Selecting from films with (110) faces by work function

Target: a work function of 4.73 eV, tolerance 0.05 eV, among 13 films with (110) faces. The calculations use PBEsol in GPAW and treat one candidate at a time. Earlier calculations give the mean nearest-neighbour distance of each candidate:

\begin{tabular}{lrrr}
\hline
candidate & crystal structure & film & mean nearest-neighbour distance (Å) \\
\hline
CoPt(110) & P4/mmm & 5.6 Å & 2.59 \\
Cs2WI2Cl4(110) & – & 7 Å, I at the surface & 2.69 \\
Fe(110) & bcc & 13.8 Å & 2.42 \\
InFeCo2(110) & Heusler & 6.2 Å & 2.48 \\
Ga2Pt(110) & antifluorite & 8.4 Å & 2.53 \\
TaC(110) & – & 8 Å, Ta at the surface & 2.03 \\
In3Ni2Au(110) & – & 8 Å, Ni at the surface & 2.75 \\
In(110) & bcc & 10.5 Å & 3.17 \\
Si5Pb(110) & C2/m & 11.6 Å & 2.39 \\
NiCuAgSn(110) & F-43m & 8.7 Å & 2.59 \\
InAuSn2(110) & P4/mmm & 9.7 Å & 2.99 \\
NiRu(110) & P4/mmm & 10.9 Å & 2.51 \\
LiMgPdSn(110) & F-43m & 4.5 Å & 2.69 \\
\hline
\end{tabular}

In films with (110) faces, a larger mean nearest-neighbour distance usually comes with a smaller work function, according to earlier results. The search relies on this.

1. The first calculation treats NiCuAgSn(110) and yields 4.52 eV.
2. That is too low, so the next candidate has a smaller mean nearest-neighbour distance: InFeCo2(110), at 2.48 Å. It gives 4.65 eV.
3. A linear estimate points to a mean nearest-neighbour distance of roughly 2.41 Å. The closest remaining candidate is Fe(110), with 2.42 Å. It yields 4.97 eV.

The search ends without a match. The results so far and the search rule place the wanted crystal at a mean nearest-neighbour distance between 2.42 Å and 2.48 Å, but no untried candidate falls in that range. The closest result is that of InFeCo2(110), at 4.65 eV.